This problem asks for the pressure that brings the band gap of Ba2ZrHfO6 (P4/mmm) to 3.372 eV, within 0.004 eV. Each run is a vdW-DF calculation in SIESTA. The geometries used here come from a relaxation carried out beforehand with PBEsol. Runs are possible at 0, 1.5, 3, 4.5 and 6 GPa, and at no intermediate or other setting.

The search begins at 1.5 GPa, where the result is 3.392 eV. This value is too high. Since a single run does not show in which direction to move, a second run is made at 4.5 GPa. It gives 3.433 eV. The straight line through the two most recent results meets the target at roughly 0.0 GPa. At 0 GPa, the nearest setting available, the result is 3.371 eV. This result is acceptable within the tolerance, which ends the search.